**The biaxial strain in the (11-20) plane at which CuCN (P6mm) reaches a target minimum direct gap**

For CuCN (P6mm), we search for the biaxial strain in the (11-20) plane that brings the minimum direct gap to 1.555 eV. A result within 0.006 eV counts as a match. The method is rev-vdW-DF2, and the program is Quantum ESPRESSO. The structures used here come from an earlier relaxation with r2SCAN. Only the following settings are possible for the runs: -1.2, 0, +1.2 and +2.4 %.

The first result, at 0 %, is 1.597 eV. That is too high. To find out which way to go, we make a second run at +2.4 %. The result is 1.684 eV. We draw a straight line through the last two results. It meets the target at about -1.2 %. So we run at -1.2 %, the closest available setting, and get 1.555 eV. That is close enough to the target of 1.555 eV. The search stops here.